# Finding the pressure that gives CsBr (CsCl type) a set lattice parameter a

Quantum ESPRESSO calculations with PBEsol guide the search. The target is a lattice parameter a of 3.90 Å for CsBr (CsCl type), within 0.02 Å. We vary the pressure. We can run the calculation only at 0, 2, 4 and 8 GPa.

We begin with 0 GPa. This gives 4.24 Å. Here pressure usually shortens the lattice parameters. Our result is too high, so 2 GPa is the sensible next step. It yields 4.10 Å. We draw a straight line through the last two results. It hits the target near 4.9 GPa. We run at 4 GPa, the closest setting, and get 4.01 Å. A straight line through the last two runs reaches the target at about 6.4 GPa. The nearest available setting is 8 GPa. It gives 3.89 Å. That is close enough to 3.90 Å, and we stop here after four runs.